### Selection of crystals of space group P3m1 that contain molybdenum by density

To find which of 10 crystals of space group P3m1 that contain molybdenum came to a density of 9.633 g/cm³, within 0.100 g/cm³, candidates were calculated singly in VASP with r2SCAN.

The mean atomic mass was already known for each candidate and is listed below.

| candidate | mean atomic mass (u) |
|---|---|
| ZrNb2Mo3N6 | 54 |
| ZrNb2MoN4 | 54 |
| VW2Mo3C6 | 65 |
| TiMoC | 52 |
| ZrTa2MoC2 | 96 |
| HfNb2Mo3N6 | 61 |
| CoNiMo2 | 77 |
| TiNb2Mo3N6 | 50 |
| TaMo2CN2 | 69 |
| ZrWMo4N6 | 62 |

In earlier results for crystals of space group P3m1 that contain molybdenum, those with a higher mean atomic mass tended to have a higher density. Candidates were chosen with this in mind. TiMoC was calculated first. Its density was 6.854 g/cm³. To raise the value, CoNiMo2 was calculated next, its mean atomic mass being 77 u and thus higher. The result was 9.568 g/cm³. The search ended here, since this was the crystal that had been sought.